The goal is an in-plane stress of 4.72 GPa for CuSe (P6_3/mmc), give or take 0.50 GPa. The question is what biaxial strain in the (0001) plane gets there. We use LDA calculations in CP2K to find out. Runs were possible at a fixed set of settings only. These were -2.4, -1.2, +1.2 and +2.4 %.

The search begins at -2.4 %, with a result of -6.09 GPa. It is known that more stretching needs more tensile stress. With the value too low, the search turns to +1.2 %. The result there is 2.56 GPa.

A straight line through the last two runs hits the target at about +2.1 %. The nearest available setting is +2.4 %. It gives 4.80 GPa. The value is within the tolerance. No further runs are needed.